## Volume per atom of AlB3P2N2 (P3m1) as a function of biaxial strain in the (0001) plane

Here the volume per atom of AlB3P2N2 (P3m1) should come out at 11.13 Å³, within 0.05 Å³. The unknown is the biaxial strain in the (0001) plane. We search for it with PBE+D3(BJ) runs in VASP. Bear in mind that the runs are limited to -2.4, -1.2, 0, +1.2 and +2.4 %.

At −2.4 %, the starting point, the value is 10.13 Å³.

So far the value is too low. Since stretching a crystal usually gives it more volume, the search moves to 0 %. The result is 10.62 Å³.

A straight line through the last two runs reaches the target at about +2.5 %. The nearest setting available is +2.4 %. It gives 11.10 Å³.

The result falls within the tolerance. No further runs are needed.